## Searching crystals that contain cadmium for a target longitudinal speed of sound

The target is a longitudinal speed of sound of 6.432 km/s, within 0.100 km/s, and the candidates are 15 crystals that contain cadmium. Calculations with SevenNet-l3i5 in SevenNet 0.13.0 are run for one candidate after another. For each candidate, the mean nearest-neighbour distance is already known from previous calculations and is listed below.

| candidate | mean nearest-neighbour distance (Å) |
|---|---|
| AlGa2Cd3Bi3Te3 (Cm) | 2.779 |
| Rb2Cd8As3P3 (P2/m) | 2.764 |
| CdAg2SnS4 (Ama2) | 2.485 |
| Sc3AlCd2O8 (R-3m) | 2.055 |
| Mg3Zn4CdO8 (R-3m) | 2.156 |
| MnCd4S5 (P3m1) | 2.525 |
| Ba3CdFe2O6 (C2/m) | 2.249 |
| Cd2Cu2SeS3 (Cm) | 2.372 |
| BaNa4SrCd2Sb4 (Pm) | 3.131 |
| ZnCd5Se5S (Pm) | 2.598 |
| Rb2Cd8AsP5 (P2/m) | 2.740 |
| AlCdSbSe (R3m) | 2.586 |
| Zn2CdHg3S6 (P3m1) | 2.476 |
| Mg3Mn2Cd3O8 (Pmm2) | 2.184 |
| CdSiN2 (P3m1) | 1.843 |

Previous results for crystals that contain cadmium point to a common trend, in which candidates with a larger mean nearest-neighbour distance mostly have a lower longitudinal speed of sound. This trend is used to pick the next candidate.

The first calculation is for MnCd4S5. Its longitudinal speed of sound comes out as 4.123 km/s. Because the value is too low, the search turns to Sc3AlCd2O8, which has a smaller mean nearest-neighbour distance (2.055 Å). The calculation gives 6.711 km/s. From the last two points, a straight line predicts a mean nearest-neighbour distance of roughly 2.106 Å. The nearest remaining crystal is Mg3Zn4CdO8, with 2.156 Å. It yields 6.397 km/s. This crystal is the one that was looked for, so the search ends here.